### A screen of crystals that contain iodine by band gap

Which of 10 crystals that contain iodine has a band gap of 1.919 eV, within 0.200 eV? The band gap is calculated for one candidate at a time, with PBE in Elk 10.4.9. Before these calculations, all structures were relaxed with PBEsol.

The candidates and their known values of the mean atomic mass are given below.

| candidate | structure | mean atomic mass (u) |
|---|---|---|
| RbGeI3 | cubic perovskite | 107.76 |
| KNaI2 | R-3m | 78.97 |
| AuI | zinc blende | 161.94 |
| BaSrIN | R3m | 91.46 |
| CsGeI3 | R3m | 117.25 |
| LiI | zinc blende | 66.92 |
| SrCaPI | Pmm2 | 71.39 |
| CsRbSnI3Br3 | C2 | 106.39 |
| Cs4IClF2 | P4/m | 91.50 |
| LiI | rock salt | 66.92 |

Earlier results indicate that, for crystals that contain iodine, the band gap is mostly smaller where the mean atomic mass is higher. The choice of candidates follows this pattern.

The first candidate is CsGeI3, and its band gap comes out as 0.414 eV. Too low. A lower mean atomic mass should help, so Cs4IClF2 (91.50 u) comes next and yields 3.312 eV. A linear estimate from the last two results places the target near a mean atomic mass of 103.88 u. The closest remaining candidate is CsRbSnI3Br3 (106.39 u), which yields 0.676 eV. The search ends here without a match. From the results so far and the rule that guided the search, the wanted crystal should have a mean atomic mass between 91.50 u and 106.39 u, but none of the untried candidates falls in that range. The closest result came from CsRbSnI3Br3, at 0.676 eV.